Using UPET with PET-OMat-S, we searched for the biaxial strain in the (010) plane that brought the volume per atom of HfTi2N3 (C2/m) to 10.583 Å³, within a tolerance of 0.020 Å³. Only the settings -1, -0.5, 0, +0.5 and +1 % were available for the calculations.

The starting point was 0 %, with a result of 10.420 Å³.

It is known that stretching a crystal usually gives it more volume. As the current value was too low, +1 % was tried next and yielded 10.577 Å³. The target of 10.583 Å³ was thus met within the tolerance, and no further runs were made.